The minimum direct gap of Ge3SnO8 (Cmmm) should come to 3.788 eV, within 0.020 eV. I searched for the strain along [001] under uniaxial stress that does this, using PBE0@PBE in GPAW. I didn't relax the structures with the method used here. They had been relaxed with PBE beforehand. Keep in mind that the settings are limited to -4.5, -3, -1.5 and 0 %.

I began with a run at 0 %. It came out at 3.310 eV. The first run used a setting at one end of the range, and its value was too low. So only settings on one side are left. Next I tried −1.5 %. It gives 3.468 eV. A straight line through the two latest results hits the target near −4.5 %. The nearest setting is −4.5 %, and there the result was 3.797 eV. This lies within the tolerance of the target. The search took three runs.